## Search of crystals of space group P-6m2 for a wanted mean nearest-neighbour distance

Here the task is to pick, out of 10 crystals of space group P-6m2, one whose mean nearest-neighbour distance is 2.511 Å, within 0.030 Å. Each candidate is run separately with PBEsol+D3 in SIESTA.

Below is the mean atomic mass of each candidate, which is known in advance.

```
candidate,mean atomic mass (u)
Sr2Au2AsP,113
GaInTe2,110
Na3AgC2O6,25
AlGaAg2O4,47
MgZnSe2,62
AlGaIn2Se6,80
GaTe,99
MgZnO2,30
Ga2TeSe,87
AlGaIn2O6,42
```

Going by earlier results for crystals of space group P-6m2, those with a higher mean atomic mass mostly have a larger mean nearest-neighbour distance. This guides which one to try.

The first candidate is Na3AgC2O6, and its mean nearest-neighbour distance comes out as 1.682 Å. Since the result is below the target, I picked Ga2TeSe, with a higher mean atomic mass of 87 u, and got 2.503 Å. Close enough: this is the crystal that was wanted.